## Finding the biaxial strain in the (001) plane that gives ZnHgI4 (P-4m2) a chosen minimum direct gap

Using PBE+D3(BJ) in CP2K 2026.2, we look for the biaxial strain in the (001) plane at which the minimum direct gap of ZnHgI4 (P-4m2) equals 1.44 eV to within 0.01 eV. We can run the calculation at -2.4, -1.2, 0, +1.2 and +2.4 %, and at no other setting.

The first run, at 0 %, gives 1.50 eV. The value is above the target. With only one point we cannot tell the direction, so we try +1.2 % next and get 1.47 eV.

The last two points, joined by a straight line, suggest about +2.4 %. We take the nearest available setting, +2.4 %, which gives 1.43 eV. The result lies within the tolerance, which completes the search after three runs.